There are 9 crystals of space group Cmmm that contain germanium to choose from. We want one whose volume per atom is 14.600 Å³, within 0.300 Å³, and we calculate one candidate at a time with PBEsol in the unnamed plane-wave code.

The mean atomic mass is already known for every candidate. It is listed below.

| candidate | mean atomic mass (u) |
|---|---|
| HfGeO4 | 52.52 |
| Ti3GeO8 | 28.69 |
| Hf3GeO8 | 61.34 |
| SiGe2SnO8 | 35.00 |
| Ge3Sn | 84.15 |
| Ge3PbO8 | 46.09 |
| Zr3GeO8 | 39.52 |
| MnCd2Re5Ge4 | 125.11 |
| Si3GeO8 | 23.74 |

Earlier results for crystals of space group Cmmm that contain germanium show that those with a higher mean atomic mass mostly have a larger volume per atom. We use this to guide the choice.

We begin with Ge3Sn. Its volume per atom comes out as 21.137 Å³. We are above the target, so the next crystal should have a lower mean atomic mass. SiGe2SnO8 fits, with 35.00 u, and gives 9.661 Å³. Following the straight line through the last two results leads to a mean atomic mass near 56.15 u. The best match left is HfGeO4, at 52.52 u. Its value is 10.987 Å³. Too low. To bring the value up, we move to a higher mean atomic mass. The next candidate is Hf3GeO8 with 61.34 u, and it gives 11.707 Å³. The search ends here without a match. Judging by the results so far and the rule that guided the search, the wanted crystal should have a mean atomic mass between 61.34 u and 84.15 u. None of the untried candidates falls in that range. The closest result came from Hf3GeO8, at 11.707 Å³.